Finding the biaxial strain in the (001) plane that gives TiCl4 (P2/c) its desired volume per atom

Calculations with PBE+D3(BJ), performed in GPAW, are used to locate the biaxial strain in the (001) plane at which TiCl4 (P2/c) has a volume per atom of 24.30 Å³, within 0.03 Å³. Within this study, a crystal can be computed at -2.4, -1.6, -0.8 and 0 % only.

Starting at 0 % gives a value of 24.60 Å³. It is well established that stretching a crystal usually gives it more volume. As the current result was too high, the setting -1.6 % was the sensible next choice, and it returned 24.08 Å³.

The two latest results, joined by a straight line, suggest about -0.92 %. At -0.8 %, the closest available value, the calculation gives 24.31 Å³. This meets the target within the tolerance, and three runs were needed in all.